For CsSnI2Br (P4/mmm), the goal is an in-plane stress of 0.6 GPa within 0.1 GPa, and r2SCAN calculations in GPAW are used to find the biaxial strain in the (001) plane that achieves it. Runs were possible at -1.5, -0.75, +0.75 and +1.5 % and at no other settings, which limits the question to these points.

A first calculation at -1.5 % gives -0.8 GPa.

The value so far was too low. Because more stretching needs more tensile stress, the next run used +0.75 %, which gave 0.3 GPa.

Drawing a straight line through the last two results places the target near +1.36 %. The run at +1.5 %, the nearest possible setting, gives 0.6 GPa.

At +1.5 %, the value of 0.6 GPa satisfies the target of 0.6 GPa, which completes the search in three runs.